The question is at which biaxial strain in the (001) plane the minimum direct gap of ZrTi2Pb3O9 (P4mm) reaches 1.77 eV, within 0.02 eV. Calculations with PBEsol in VASP answer it. No settings other than -3, -1.5, 0, +1.5 and +3 % were accessible to the calculations.

Starting at 0 %, the result is 2.00 eV. With the value too high and only one run so far, a second run at +1.5 % is needed. It yields 1.83 eV. Continuing in the same direction, the run at +3 % gives 1.73 eV. The target of 1.77 eV lies between the results for the neighbouring settings +1.5 % and +3 %, yet neither comes within the tolerance. The closer is +3 %, with 1.73 eV, and a straight line between the two results reaches the target at about +2.4 %.

In order of execution, the runs are as follows.

```
strain (%)	minimum direct gap (eV)
0	2.00
1.5	1.83
3	1.73
```